Setting the volume per atom of Sr3LiIrO6 (R-3c): a search over biaxial strain in the (0001) plane

The question is which biaxial strain in the (0001) plane brings the volume per atom of Sr3LiIrO6 (R-3c) to 14.07 Å³, within 0.01 Å³. Calculations with CHGNet 0.3.0 in the chgnet package answer it. The available settings are limited to -0.5, 0, +0.5 and +1 %.

Run 1 at 0 % yields 13.99 Å³. The last result was too low. Given that stretching a crystal usually gives it more volume, +0.5 % is chosen next. It yields 14.07 Å³. This meets the target of 14.07 Å³ within tolerance, so no further runs are needed.